## Share of Si replaced by Ge needed for a chosen lattice parameter c in ZrSi2 (Cmcm)

The lattice parameter c of ZrSi2 (Cmcm) should come to 7.80 Å, within 0.01 Å. I search over the share of Si replaced by Ge, with r2SCAN in the unnamed code. I can only run the calculation at 0, 12.5, 62.5, 87.5 and 100 %.

I start at 100 %. It gives 7.85 Å. Since the first run sat at an extreme setting and gave too high a value, only one direction is left to search. The next run used 87.5 %. It gave 7.84 Å.

Closer, not there yet. I continue to 12.5 % and get 7.70 Å. Drawing a straight line through the last two results, I expect the target at about 66 %. At 62.5 %, the nearest setting, the result is 7.80 Å. That meets the target of 7.80 Å, and I end the search.